Films with (11-20) faces screened for a wanted ionisation energy

Which of 10 films with (11-20) faces has an ionisation energy of 6.0 eV, within 0.1 eV? We calculated the ionisation energy with HSE06@PBE in GPAW 26.7.0, one candidate at a time. Structural relaxation had been done with r2SCAN before these calculations. For each candidate, the band gap is known from earlier calculations, as shown in the following table.

| candidate | crystal structure | film | band gap (eV) |
|---|---|---|---|
| NaBiF4(11-20) | R-3m | 6.0 Å | 5.19 |
| AlInAs2(11-20) | R3m | 4.2 Å | 2.44 |
| CdSe(11-20) | wurtzite | 4.3 Å | 2.95 |
| CdZnS2(11-20) | P3m1 | 3.9 Å | 3.72 |
| La2SO2(11-20) | P-3m1 | 6.0 Å | 3.35 |
| MgHgTe2(11-20) | R3m | 9.2 Å | 1.98 |
| AlGa2As3(11-20) | P3m1 | 6.0 Å | 0.94 |
| Zn2TeS(11-20) | R3m | 6.1 Å | 2.69 |
| AlInSbP(11-20) | R3m | 6.5 Å | 0.99 |
| GaP(11-20) | wurtzite | 7.7 Å | 2.46 |

The choice of candidates followed a trend from earlier results for films with (11-20) faces. In these, the band gap and the ionisation energy mostly rise together.

For CdZnS2(11-20), the first candidate, the ionisation energy is 7.0 eV.

To lower the result, we chose MgHgTe2(11-20), whose band gap is smaller (1.98 eV). This gives 5.8 eV.

A straight line through the last two results puts the target at a band gap of about 2.27 eV. Of the remaining candidates, AlInAs2(11-20) comes nearest (2.44 eV). It gives 5.8 eV.

The result falls short of the target. Zn2TeS(11-20), with its larger band gap of 2.69 eV, gives 6.1 eV.

The result lies within the tolerance. This crystal is the one sought for a target of 6.0 eV, found after four runs.